We seek the biaxial strain in its plane at which NbSeS (single layer) has a mean nearest-neighbour distance of 2.533 Å (tolerance 0.001 Å). The mean nearest-neighbour distance is calculated with PBE, using Quantum ESPRESSO 7.5. Restrict the search to 0, +0.5, +1 and +1.5 %, since these are the only settings at which runs can be carried out.

We start at +1.5 % and obtain 2.537 Å. At present the value is too high. It is known that stretching a crystal usually moves its atoms apart, so the search moves to +1 %. This gives 2.533 Å. This is within the tolerance of the target, so the search ends here.